The task is to find the volume per atom at which SnTe (rock salt) has a pressure of -2.2 GPa, allowing a deviation of 0.3 GPa. To do so, we perform calculations with PBEsol+D4 in the unnamed plane-wave code. In the present case, a calculation can be run at 29.404, 31.281, 32.532 and 33.158 Å³ only.

The first run, at 31.281 Å³, gives -1.6 GPa. The current value is too high. From physics we expect the following: a smaller volume means a higher pressure. Following this, we continue with 32.532 Å³ and obtain -3.1 GPa. At this stage we have tried the neighbouring settings 31.281 Å³ and 32.532 Å³. The target of -2.2 GPa lies between their results, but neither falls within the tolerance, so the search stops here. The nearest result belongs to 31.281 Å³ and equals -1.6 GPa. A linear estimate places the target at roughly 31.78 Å³.